# A crystal with the wanted electron affinity among films with (0001) faces

Here is the search for an electron affinity of 1.80 eV, within 0.20 eV, among 8 films with (0001) faces. Each candidate was calculated in turn with HSEsol in VASP. These calculations start from structures that had already been relaxed with r2SCAN. The table below collects the band gap of the candidates from earlier calculations.

```
candidate,crystal structure,film,band gap (eV)
Ge(0001),P6_3/mmc,"13.4 Å, H-capped",0.91
Y2O3(0001),P-3m1,17.4 Å,5.62
ScInO3(0001),R-3,19.1 Å,4.46
Sn3N4(0001),P6_3/m,8.6 Å,0.95
GeO2(0001),P3_221,5.7 Å,3.81
C(0001),P6_3/mmc,"4.1 Å, H-capped",3.88
Na3Bi(0001),P6_3/mmc,9.6 Å,0.55
Te(0001),P3_121,6.0 Å,0.53
```

For films with (0001) faces, previous results suggest that the band gap and the electron affinity mostly move in opposite directions. Candidates with a larger band gap should therefore have a smaller electron affinity, and I chose on that basis. Starting with ScInO3(0001), I got an electron affinity of 2.79 eV. To bring the value down, I chose Y2O3(0001), with a larger band gap of 5.62 eV, and it gave 1.79 eV. This one fits, and the search ended after two runs.